Looking through crystals that contain molybdenum for a wanted minimum direct gap

Using PBE+D3(BJ) in the unnamed code, calculate the minimum direct gap of 10 crystals that contain molybdenum one by one until one comes to 1.114 eV within 0.030 eV. Table of formation energies for the candidates, taken from earlier calculations:

| candidate | formation energy (eV/atom) |
|---|---|
| MoSeS (P3m1) | -0.84 |
| Mo4Se7S (Pm) | -0.72 |
| WMoTe2Se2 (P-6m2) | -0.35 |
| Mo2TeS3 (Pmn2_1) | -0.81 |
| Mo2TeSe3 (P3m1) | -0.56 |
| W2MoSe2S4 (Cm) | -0.84 |
| WMoS4 (P-3m1) | -0.99 |
| WMo3S8 (Cm) | -1.00 |
| W4MoS10 (Cm) | -0.97 |
| W3MoSe8 (P-6m2) | -0.59 |

Earlier results for crystals that contain molybdenum show that those with a higher formation energy mostly have a smaller minimum direct gap. Used this to choose the next candidate.

Began with W2MoSe2S4 and got 1.524 eV.

Since the last result is too high, tried W3MoSe8 (a higher formation energy, -0.59 eV/atom) and got 1.290 eV.

Linear estimate from the last two results: target near a formation energy of -0.40 eV/atom. Closest remaining candidate is WMoTe2Se2 (-0.35 eV/atom). Result: 0.532 eV.

A straight line through the last two results puts the target at a formation energy of about -0.53 eV/atom. Nearest of those left is Mo2TeSe3, at -0.56 eV/atom, and it gives 1.113 eV.

Match found: this is the crystal that was looked for. Search closed.